Calculations with PBE in the unnamed plane-wave code, carried out for one candidate at a time, are used to find which of 11 crystals that contain magnesium has an elastic constant C33 of 303.4 GPa within 9.0 GPa. Earlier calculations give the formation energy of each candidate, as listed in the following table.

```
candidate   structure  formation energy (eV/atom)
MgCd2O3          P3m1                       -1.49
Mg2HfSnO6          R3                       -2.59
MgPb             R-3m                       -0.06
MgGeN2           P3m1                       -0.34
MgZnSiGeO6         R3                       -2.10
MgZn3O4          R-3m                       -1.62
Mg3ZnSe3S         R3m                       -1.14
Mg2TiSiO6          R3                       -2.79
Mg2SiSnN4         I-4                       -0.69
MgBe3O4          P3m1                       -2.55
Mg3Zn2O5         R-3m                       -2.12
```

Among crystals that contain magnesium, a higher formation energy has in earlier results mostly gone together with a lower elastic constant C33, and the selection follows this relation.

1. The initial calculation, for MgZnSiGeO6, yields 273.6 GPa.
2. Since the result is too low, MgBe3O4 is chosen next for its lower formation energy (-2.55 eV/atom). Its calculation yields 395.2 GPa.
3. By a linear estimate, the target corresponds to a formation energy of about -2.21 eV/atom. Mg3Zn2O5, whose formation energy of -2.12 eV/atom is nearest among the remaining candidates, yields 309.1 GPa.

This crystal is therefore the one sought, and the search ends.